This section determines, by PW91 calculations in VASP, the pressure that brings the lattice parameter a of TaNbCN (P3m1) to 3.014 Å with a tolerance of 0.001 Å. Only the settings 0, 2.5, 5 and 7.5 GPa are available for these runs.

The search begins at 2.5 GPa, where the value is 3.030 Å. It is known that pressure usually shortens the lattice parameters. With the present value too high, the search therefore moves to 5 GPa, which returns 3.022 Å. Fitting a straight line to the last two results puts the target at roughly 7.5 GPa. The closest setting that can be used is 7.5 GPa, and it gives 3.014 Å. The target is reached to within tolerance, and the search ends.